The task is to find, among 11 crystals that contain tin, one with a density of 6.568 g/cm³ within 0.100 g/cm³. Each candidate is calculated in turn with LDA in SIESTA.

The table gives the known mean atomic mass of the candidates:

```
candidate,structure,mean atomic mass (u)
Ge3Sn4,C2/m,99.0
SnBiSbTe4,I-4m2,137.1
MoSnS4,P-6m2,57.1
SnSb,rock salt,120.2
CuAgHgSnSe4,Aem2,100.8
SnS,zinc blende,75.4
Sn2TeSeS2,Cm,84.7
GeSnBi2S5,R3m,85.5
SnP,rock salt,74.8
InAuSn,I4/mmm,143.5
TiSnN2Cl2,Pmm2,44.2
```

Guide for the choice: in earlier results for crystals that contain tin, the density is mostly higher where the mean atomic mass is higher.

The first candidate is GeSnBi2S5, with a density of 5.991 g/cm³.

The result lies below the target, so CuAgHgSnSe4, whose mean atomic mass is higher at 100.8 u, is tried. It gives 6.541 g/cm³.

That matches the target of 6.568 g/cm³, and the search stops after two runs.